InAuPd2 (Heusler): finding the pressure that gives the wanted density

For InAuPd2 (Heusler), which pressure gives a density of 13.21 g/cm³? A result within 0.04 g/cm³ counts. We find out with PET-MAD-S 1.6 in UPET. Keep the available settings in mind. They are 0, 2.5, 5 and 10 GPa, and nothing in between.

The first try is at 0 GPa, and it gives 13.01 g/cm³. With the value too low, we look to what we know: pressure raises the density. This points to 2.5 GPa, which gives 13.24 g/cm³. The search ends here, after two runs, since this result meets the target within the tolerance. To hit exactly 13.21 g/cm³, interpolation between the runs suggests about 2.17 GPa.